This section looks for a substitution energy of 4.10 eV, within 0.20 eV, among 10 sulfur-doped crystals. We compute the substitution energy of each candidate separately, with LDA in CP2K. Earlier calculations provide the change in volume per atom for each candidate, as listed in the table.

```
candidate     crystal structure                     defect  change in volume (%)
Ti2O                  CdI2 type  S-doped, cell of 27 atoms                  3.73
GeBi4Te7                  P-3m1  S-doped, cell of 36 atoms                 -1.11
Sc2Ge3Te3Se3               C2/m  S-doped, cell of 33 atoms                 -0.68
ZnSiN2                      R3m  S-doped, cell of 28 atoms                  4.10
ZnCu2SiTe4                I-42m  S-doped, cell of 32 atoms                 -2.41
Sb2Te2Se                   R-3m  S-doped, cell of 65 atoms                 -0.25
Sb4Te5Se                    R3m  S-doped, cell of 40 atoms                 -0.45
BiSeI                      Pnma  S-doped, cell of 24 atoms                 -1.42
Si3Ge3N8                     Pm  S-doped, cell of 28 atoms                  4.52
ZnGeP2                    P-4m2  S-doped, cell of 32 atoms                  0.83
```

In earlier results for sulfur-doped crystals, the change in volume per atom and the substitution energy mostly rise together. A larger change in volume per atom thus points to a higher substitution energy. This guides the choice.

1. S-doped BiSeI is calculated first. It gives 2.08 eV.
2. The value falls short of the target. A larger change in volume per atom is called for. S-doped ZnGeP2 has 0.83 % and gives -0.18 eV.
3. S-doped ZnGeP2 does not follow the rule of thumb. Its result is further from the target. Other factors besides the change in volume per atom must matter. We go on. Since the result is too low, S-doped Si3Ge3N8 comes next. Its change in volume per atom of 4.52 % is larger. The calculation gives 4.13 eV.

This meets the target of 4.10 eV, so the search ends here.